Which thickness of a film with (10-10) faces brings the minimum direct gap of AlP (wurtzite) to 1.786 eV, within 0.004 eV, was established by successive LDA calculations with Quantum ESPRESSO. Calculations are available only at 6.6, 10, 13.3 and 16.6 Å, so the search is confined to these settings.

Starting at 10 Å, the calculation gives 1.821 eV.

To learn how the value responds, a second run at 16.6 Å follows the first, too high, result. It gives 1.786 eV. This is close enough to the target of 1.786 eV, and the search ended after two runs.